# Tuning the strain normal to the plane of Rh (fcc) by biaxial strain in the (110) plane

At what biaxial strain in the (110) plane is the strain normal to the plane of Rh (fcc) equal to -1.158 %, within 0.100 %? HSE06 calculations in the unnamed code give the answer. The available settings are -2, -1, +1 and +2 %, and no others can be run.

At +1 % the result is -0.592 %.

So far the result is too high. Because a crystal that is stretched in a plane usually gets thinner across it, the search moves to +2 %, which gives -1.107 %. This meets the target of -1.158 % within the tolerance, and the search ends after two runs.